For Al4AsP3 (Amm2), we look for the biaxial strain in the (001) plane that gives a volume per atom of 20.08 Å³ (within 0.05 Å³). Calculations with LDA in VASP will tell us. The answer must come from the settings we can actually run. Those are -3.6, -2.4, -1.2 and 0 %, and only those.

First try: 0 %. This gives 20.71 Å³. We are too high at the moment. Recall that stretching a crystal usually gives it more volume. This points us to -1.2 %, which gives 20.46 Å³. That step helped, but not enough. We take the next one in the same direction, to -2.4 %. It returns 20.20 Å³. Right direction, too small a step. We continue to -3.6 %. There the value is 19.93 Å³. Neither -3.6 % nor -2.4 % works. They are neighbouring settings, and the target of 20.08 Å³ lies between their results, but outside the tolerance of each. The best we can offer is -2.4 %, with 20.20 Å³. A straight line between the two points crosses the target at about -2.9 %.